This section searches 13 crystals of space group P3m1 for an effective electron mass of 0.368 mₑ, with a tolerance of 0.020 mₑ. Each candidate is calculated in turn with PBEsol using VASP 6.6.1.

The table below lists the band gap of every candidate, taken from earlier calculations.

| candidate | band gap (eV) |
|---|---|
| CaZn5O6 | 0.811 |
| MgZnPI | 0.770 |
| ZnCdSnTe3 | 0.486 |
| ZrSiGe2O8 | 3.226 |
| ScGaInN3 | 1.555 |
| MgZn5Se6 | 1.327 |
| Zn5CdTe5Se | 0.409 |
| ScAlP2 | 1.563 |
| TiSn3O8 | 2.344 |
| Zn3TeSe2 | 0.465 |
| Al7BN8 | 4.041 |
| Al2GaIn3P6 | 0.802 |
| MgBeCdS3 | 2.075 |

For crystals of space group P3m1, earlier results indicate that the band gap and the effective electron mass mostly rise together: a larger band gap tends to accompany a larger effective electron mass. The choice of candidates follows this.

1. The search starts with CaZn5O6, whose effective electron mass comes out as 0.195 mₑ.
2. Because the result is too low, ScAlP2 is calculated next. Its band gap of 1.563 eV is larger, and it yields 0.741 mₑ.
3. This result is too high, so the next candidate has a smaller band gap: MgZn5Se6, with 1.327 eV. It gives 0.104 mₑ.
4. From a linear estimate, the target corresponds to a band gap of about 1.425 eV. The search continues with ScGaInN3, whose band gap of 1.555 eV is nearest, and obtains 0.370 mₑ.

The crystal therefore meets the requirement, and no further candidate is examined.